Which pressure brings the mean nearest-neighbour distance of PtSe2 (CdI2 type) to 2.5220 Å, within 0.0004 Å? PBE+D3(BJ) calculations in VASP 6.6.1 give the answer. Calculations can be done at 0, 0.5, 1, 1.5 and 2 GPa and at no other settings.

The first run, at 0 GPa, gives 2.5261 Å. Pressure usually brings the atoms closer together. With the current value too high, the next setting is 0.5 GPa, which yields 2.5240 Å. The linear estimate from the last two runs is about 0.98 GPa, so the next run is at 1 GPa, the nearest setting: 2.5219 Å. This meets the target of 2.5220 Å within tolerance, and no further runs are needed.